Searching crystals of space group Pm for a target mean nearest-neighbour distance

This section searches 11 crystals of space group Pm for a mean nearest-neighbour distance of 1.915 Å, with a tolerance of 0.020 Å. Each candidate is calculated in turn with PBE using GPAW. The following table gives the known mean atomic mass of every candidate.

```
candidate    mean atomic mass (u)
HfTi3Si2Ge2                 65.44
TaSbSe5                     99.65
TiSi2SnO8                   29.23
HfTiH2                      57.09
PdPt3Si4                   100.50
SiGe2                       57.78
ZrSi7C8                     23.99
In3BAs4                     81.87
Sc3InO6                     34.57
Ni2Pt2Si3Ge                 83.05
Mn2ZnCdSe4                  75.44
```

For crystals of space group Pm, earlier results indicate that the mean atomic mass and the mean nearest-neighbour distance mostly rise together: a higher mean atomic mass tends to accompany a larger mean nearest-neighbour distance. The choice of candidates follows this.

The calculation for TaSbSe5, taken first, yields 2.511 Å.

Too high a value calls for a lower mean atomic mass, so Sc3InO6 (34.57 u) follows. It gives 2.066 Å.

The result lies above the target. The search therefore moves to ZrSi7C8, whose mean atomic mass is lower at 23.99 u, and obtains 1.911 Å.

The target of 1.915 Å is met by ZrSi7C8 at 1.911 Å. In total, three runs were needed.